The search covers 8 crystals that contain sulfur, with a target band gap of 4.4 eV and a tolerance of 0.1 eV. Calculations are made with HISS in the unnamed code, one candidate at a time. The crystal structures were relaxed with HSE06+D3 before these calculations. The candidates are listed with their known mean atomic mass.

| candidate | mean atomic mass (u) |
|---|---|
| CS2 (Pbcn) | 25.38 |
| SiS2 (CdI2 type) | 30.74 |
| H4CSN2 (P2_1/c) | 9.51 |
| H27C17S (P-1) | 5.85 |
| H3C4S2NO (P-1) | 13.20 |
| PtS2 (CdI2 type) | 86.40 |
| ZrS3 (P2_1/m) | 46.85 |
| CS2 (rutile) | 25.38 |

For crystals that contain sulfur, earlier calculations indicate that the band gap is mostly smaller where the mean atomic mass is higher. Candidates are selected with this in mind.

The search starts with ZrS3, for which 2.4 eV is obtained. Since the value is too low, H4CSN2 is calculated next for its lower mean atomic mass of 9.51 u. The result is 6.1 eV. The result is too high. CS2 (Pbcn), whose mean atomic mass is higher at 25.38 u, follows and gives 4.4 eV. The crystal sought is thus identified after three runs.